### Search over strain along [001] under uniaxial stress for a target band gap in Sr2CuTeO6 (I4/m)

The aim is to find the strain along [001] under uniaxial stress that brings the band gap of Sr2CuTeO6 (I4/m) to 0.99 eV, within 0.02 eV. We answer this with SCAN in VASP 6.6.1. We relax all crystal structures with r2SCAN before these calculations. The available settings are limited to -0.75, 0, +0.75 and +1.5 %.

We start at +1.5 % and obtain 1.20 eV. Because the first run already sits at the end of the available range and its result is too high, the search continues on the one remaining side with +0.75 %, which yields 1.10 eV. The last two runs define a straight line that meets the target at about -0.08 %. We therefore calculate at 0 %, the nearest option, which gives 0.99 eV. This lies within the tolerance of the target, and the search ends here.